## Finding the biaxial strain in the (001) plane that gives Al2CuRh (P4/mmm) a chosen density of states near the Fermi level

This section looks for the biaxial strain in the (001) plane that gives Al2CuRh (P4/mmm) a density of states near the Fermi level of 0.289 states/eV per atom, allowing a tolerance of 0.002 states/eV per atom. The calculations were carried out with PBE in CP2K 2026.2. It should be said that runs could only be carried out at -2, -1, 0, +1 and +2 %, and no intermediate settings were considered.

Starting at +1 % gives a value of 0.339 states/eV per atom.

Since this is too high and a single run gives no direction, a second run followed at 0 %, giving 0.310 states/eV per atom.

A linear estimate based on the last two runs gives about −0.7 %. The nearest available setting is −1 %, and there the result is 0.296 states/eV per atom.

The last step went the right way but not far enough, so the next run was further on, at −2 %. It gives 0.290 states/eV per atom.

This is close enough to 0.289 states/eV per atom to meet the tolerance, and so the search ended.